# Picking out one of the crystals of space group P4mm by its shear modulus

Out of 9 crystals of space group P4mm, which one has a shear modulus of 26.73 GPa within 2.00 GPa? Candidates are calculated one at a time with EAM in LAMMPS to answer this. From earlier calculations, the mean nearest-neighbour distance of each candidate is already known:

```
candidate     mean nearest-neighbour distance (Å)
Ti2TaAl11Ni2                                 2.78
Co2PdPt                                      2.62
CoNiCuPt                                     2.52
Fe5Co6CuPt2                                  2.45
Fe2Co3Ni2Pt7                                 2.60
Ta5Co11                                      2.58
Ti7Al4Cu3                                    2.78
CoNi2Pt                                      2.49
ZrTiCu2                                      2.69
```

Since earlier results for crystals of space group P4mm show that a larger mean nearest-neighbour distance mostly comes with a lower shear modulus, that relation is used to decide which candidate to try.

Starting with CoNi2Pt, the calculation gives 60.69 GPa.

Being too high, this calls for a candidate with a mean nearest-neighbour distance that is larger. ZrTiCu2, at 2.69 Å, gives 40.37 GPa.

As the result lies above the target, the search continues with Ti2TaAl11Ni2, where the mean nearest-neighbour distance is larger at 2.78 Å, and obtains 28.22 GPa.

This is the crystal we were looking for, so the search stops here.